**Screening crystals that contain zirconium for a target mean nearest-neighbour distance**

Using PBEsol in VASP, candidates from 9 crystals that contain zirconium are calculated one after another to find a mean nearest-neighbour distance of 2.867 Å, within 0.020 Å.

The following table gives the mean atomic mass of each candidate, which is already known.

| candidate | structure | mean atomic mass (u) |
|---|---|---|
| Zr2Hf4SiGeO16 | P-4m2 | 52.2 |
| ZrAlMo4N6 | P-3m1 | 48.8 |
| ZrTaC2 | P3m1 | 74.0 |
| Zr2HfMoN4 | C2/m | 64.1 |
| ZrHfV2O8 | Pm | 41.6 |
| Zr2CdHgS6 | R32 | 68.8 |
| Zr2C | CdI2 type | 64.8 |
| ZrHfTiSiO8 | I-4 | 39.5 |
| Zr2ZnPd | Heusler | 88.6 |

Among crystals that contain zirconium, a higher mean atomic mass has mostly gone with a larger mean nearest-neighbour distance in earlier results. The choice of candidates follows this trend. First in line is Zr2HfMoN4, whose mean nearest-neighbour distance is 2.200 Å. This is too low, so a crystal with a higher mean atomic mass is next: Zr2ZnPd, with 88.6 u. It gives 2.866 Å. Thus the crystal being looked for is found after two runs.